Screening crystals of space group C2/m for a given density

The aim is to find which of 9 crystals of space group C2/m has a density of 6.7 g/cm³, to within 0.2 g/cm³. The density is calculated for one candidate at a time with PBE in VASP. The table below lists the known mean atomic mass of each candidate.

| candidate | mean atomic mass (u) |
|---|---|
| Sn2H3Br | 53.4 |
| GeSn2N2 | 67.6 |
| AlSi2B4 | 18.1 |
| Al3C2 | 21.0 |
| Hf3SnTe8 | 139.6 |
| RbGeN | 57.4 |
| Fe | 55.8 |
| Na | 23.0 |
| In2C | 80.6 |

For crystals of space group C2/m, previous results indicate that the density is mostly higher where the mean atomic mass is higher, and the search makes use of this.

The first candidate is Na, whose density comes out at 1.0 g/cm³.

The result lies below the target. The next choice, In2C, has a higher mean atomic mass of 80.6 u and gives 7.3 g/cm³.

Linear estimate from the last two results: mean atomic mass about 75.1 u. Closest remaining candidate: GeSn2N2, at 67.6 u. Result: 6.8 g/cm³.

The result is within tolerance of the target, which identifies this as the crystal sought.